# Adjusting the biaxial strain in the (10-10) plane to reach a set in-plane stress in SiC (wurtzite)

At which biaxial strain in the (10-10) plane does the in-plane stress of SiC (wurtzite) come to -5.7 GPa, within 0.6 GPa? This was determined from PBEsol calculations performed in Quantum ESPRESSO. Runs are available at -1, -0.5, +0.5 and +1 % and at no other settings.

The search started at +1 %, where the value obtained was 5.4 GPa. The next setting, +0.5 %, was selected on physical grounds: the value so far was too high, and more stretching needs more tensile stress. This run gave 2.7 GPa. From a linear estimate through the last two runs, the target should be reached at roughly -1.06 %. At -1 %, the closest accessible setting, the value was -5.7 GPa. With this value inside the tolerance, the search was concluded.